Si2N2O (Cmc2_1) and the thickness of a film with (110) faces needed for a target electron affinity

To find where the electron affinity of Si2N2O (Cmc2_1) comes to 2.878 eV, within 0.010 eV, we vary the thickness of a film with (110) faces and calculate each setting with PBE in CP2K. A prior relaxation with PBEsol fixes the crystal structures used here. We can compute the crystal only at 4.7, 9.4, 14.1 and 18.8 Å.

A first calculation at 18.8 Å yields 2.847 eV. No setting lies past the first one, and that first run gives a value that is too low. The search therefore turns to the remaining side and tries 9.4 Å, which produces 2.880 eV. The value falls inside the tolerance around the target, which ends the search after two runs.